This search looks for the thickness of a film with (11-20) faces that gives AlN (wurtzite) an electron affinity of 3.3 eV, with a tolerance of 0.1 eV. All runs use vdW-DF-cx in SIESTA. The crystal structures were relaxed beforehand with PBE. Runs are available only at 4.7, 6.3, 7.8 and 9.4 Å.

The run at 6.3 Å comes first and gives 3.1 eV. Since the value is too low and its trend unknown, the next run goes to 7.8 Å and gives 3.0 eV. The last step went the wrong way, so the next run is on the other side, at 4.7 Å. It gives 3.4 eV. This is within the tolerance. The search ends after three runs.

The runs described above are collected below in chronological order.

```
thickness (Å)  electron affinity (eV)
6.3                               3.1
7.8                               3.0
4.7                               3.4
```